The search covers 11 films that contain gallium, of which one with a surface energy of 0.671 J/m², to within 0.040 J/m², is required. Each candidate is calculated individually with SevenNet-0 in SevenNet. The table below lists the mean nearest-neighbour distance of each candidate, taken from earlier calculations.

```json
[
  {"candidate": "Ga2InSb2As(11-20)", "crystal structure": "P3m1", "film": "6.5 Å", "mean nearest-neighbour distance (Å)": 2.58},
  {"candidate": "GaP(110)", "crystal structure": "zinc blende", "film": "9.6 Å", "mean nearest-neighbour distance (Å)": 2.35},
  {"candidate": "Ga3InP4(11-20)", "crystal structure": "P3m1", "film": "9.9 Å", "mean nearest-neighbour distance (Å)": 2.38},
  {"candidate": "MgScGaO4(11-20)", "crystal structure": "R3m", "film": "8.3 Å", "mean nearest-neighbour distance (Å)": 1.95},
  {"candidate": "AlGa2AsP2(11-20)", "crystal structure": "P3m1", "film": "7.9 Å", "mean nearest-neighbour distance (Å)": 2.36},
  {"candidate": "Al4GaP5(100)", "crystal structure": "I-4", "film": "13.1 Å", "mean nearest-neighbour distance (Å)": 2.35},
  {"candidate": "Al5GaAs6(100)", "crystal structure": "C2/m", "film": "20.0 Å", "mean nearest-neighbour distance (Å)": 2.58},
  {"candidate": "LiGaO2(11-20)", "crystal structure": "R-3m", "film": "5.8 Å", "mean nearest-neighbour distance (Å)": 1.93},
  {"candidate": "ScTaGa2As2(110)", "crystal structure": "F222", "film": "4.4 Å", "mean nearest-neighbour distance (Å)": 2.61},
  {"candidate": "GaN(001)", "crystal structure": "rock salt", "film": "12.7 Å", "mean nearest-neighbour distance (Å)": 2.10},
  {"candidate": "GaAlN2(100)", "crystal structure": "P-4m2", "film": "4.7 Å", "mean nearest-neighbour distance (Å)": 1.85}
]
```

In earlier results for films that contain gallium, the mean nearest-neighbour distance and the surface energy mostly move in opposite directions, those with a larger mean nearest-neighbour distance having a lower surface energy. This serves as a guide to the choice.

1. The first candidate is ScTaGa2As2(110), for which the surface energy comes out as 0.537 J/m².
2. Since the value falls short of the target, the next candidate should have a smaller mean nearest-neighbour distance. The choice falls on Ga2InSb2As(11-20) (2.58 Å), which gives 0.380 J/m².
3. The outcome for Ga2InSb2As(11-20) runs against the guiding tendency and takes the value further from the target. The mean nearest-neighbour distance is therefore an imperfect guide, and the search goes on. Being too low, this value points to a crystal with a smaller mean nearest-neighbour distance. AlGa2AsP2(11-20), with 2.36 Å, is calculated next and gives 0.678 J/m².

With this value, the crystal meets the target of 0.671 J/m² and the search is complete after three runs.